We search for the biaxial strain in the (001) plane that brings the density of HfWO4 (Cmmm) to 9.938 g/cm³. The tolerance is 0.006 g/cm³. All runs use r2SCAN in VASP. Runs are possible only at -1.5, -1, -0.5 and 0 %.

The search begins with a run at -1.5 %, which gives 10.020 g/cm³. The current value is too high. The next setting follows from physics, because stretching a crystal usually lowers its density. We choose -0.5 %. It yields 9.939 g/cm³. This is within the tolerance of the target, 9.938 g/cm³. The search ends here, after two runs.